Goal: a Fermi velocity of 12.973 ×10⁵ m/s for MgAg (CsCl type), within 0.010 ×10⁵ m/s, by choosing the pressure. Method: PBE+D3(BJ), run in VASP. Only the settings 0, 4, 8 and 12 GPa are open to us.

The starting point is 4 GPa. There the value is 12.882 ×10⁵ m/s. Too low so far. We cannot yet tell which way to move. The second run, at 12 GPa, yields 13.062 ×10⁵ m/s. A straight line through the last two runs reaches the target at about 8.0 GPa. The nearest available setting is 8 GPa. It gives 12.978 ×10⁵ m/s. With 12.978 ×10⁵ m/s at 8 GPa, the target of 12.973 ×10⁵ m/s is met. The search ends after three runs.